In this section I look among 10 crystals that contain gallium for one whose density is 5.8 g/cm³, to within 0.1 g/cm³. Each candidate was calculated in turn with PBE, using VASP 6.6.1.

The candidates and their known mean atomic masses are as follows.

| candidate | structure | mean atomic mass (u) |
|---|---|---|
| Ga2Cd3O | P-6m2 | 82.1 |
| Ga2GeO2 | P6/mmm | 48.8 |
| Al2GaSb3 | P-4m2 | 81.5 |
| GaIn3Sb2N2 | P-4m2 | 85.7 |
| Ga2C3 | P-3m1 | 35.1 |
| GaH | I-43d | 35.4 |
| Ga2SeS3 | P4/mmm | 52.4 |
| GaF3 | Pm-3n | 31.7 |
| GaSnAs | P-6m2 | 87.8 |
| Ga4SbAs3 | P3m1 | 78.2 |

For crystals that contain gallium, previous results indicate that the density is mostly higher when the mean atomic mass is higher. This tells me which candidate to take next.

A first calculation, for Ga4SbAs3, gives 5.1 g/cm³. This is too low, so I turned to a crystal with a higher mean atomic mass: GaSnAs, whose mean atomic mass is 87.8 u. It gives 6.1 g/cm³. On a linear estimate, the target corresponds to a mean atomic mass of about 84.9 u. Among the candidates not yet tried, GaIn3Sb2N2 is closest with 85.7 u. Its result is 6.0 g/cm³. Since the value exceeds the target, the next candidate should have a lower mean atomic mass. I chose Al2GaSb3 (81.5 u) and obtained 5.8 g/cm³. This is the crystal I was looking for, so the search ends here, after four runs.